## Screening crystals that contain tellurium for a target effective electron mass

The search covers 13 crystals that contain tellurium. Sought: an effective electron mass of 0.286 mₑ within 0.010 mₑ, calculated with PBE+D3(BJ) in SIESTA, one candidate per run.

Earlier calculations give the following band gap for the candidates.

```
candidate             band gap (eV)
Rb2Te (antifluorite)          2.037
K2Te (antifluorite)           2.318
Na2Te (antifluorite)          2.284
Ga2TeSe (P-3m1)               0.368
Li2Te (antifluorite)          2.761
Mg6Te3Se2S (Cm)               1.985
MgZn2CdTe4 (Cm)               1.446
Na2Cd3Te4 (P-43m)             1.101
Mg2Zn2Te3Se (Pm)              1.043
AlGaIn2TeSe3 (Cm)             0.683
BaLiTeF (P4/nmm)              2.890
ZnIn2Te4 (I-42m)              0.648
Cd6Te3Se2S (Cm)               0.457
```

Guide for the search: in crystals that contain tellurium, earlier results pair a larger band gap mostly with a larger effective electron mass. Starting with MgZn2CdTe4, the effective electron mass comes out as 0.107 mₑ. Being below the target, this result points to a crystal with a larger band gap. Li2Te, whose band gap is 2.761 eV, gives 0.347 mₑ. From a linear estimate the target lies at a band gap of about 2.427 eV. K2Te, with 2.318 eV, comes nearest of those left and gives 0.284 mₑ. The target was 0.286 mₑ, and this crystal meets it. Search stopped after three runs.